### Target lattice parameter a of CdCu2SnO4 (P-3m1): scan over pressure

The task was to find the pressure at which the lattice parameter a of CdCu2SnO4 (P-3m1) reached 3.2599 Å, within 0.0020 Å. This was answered with calculations using PET-OMat-S+D3(BJ) in UPET. Runs could be carried out only at 0, 1, 2 and 3 GPa.

We started at 0 GPa, which gave 3.2831 Å. Because pressure usually shortens the lattice parameters, a value that was too high pointed towards 2 GPa. The run at 2 GPa gave 3.2588 Å. That met the target: at 2 GPa, the result was 3.2588 Å, after two runs in total.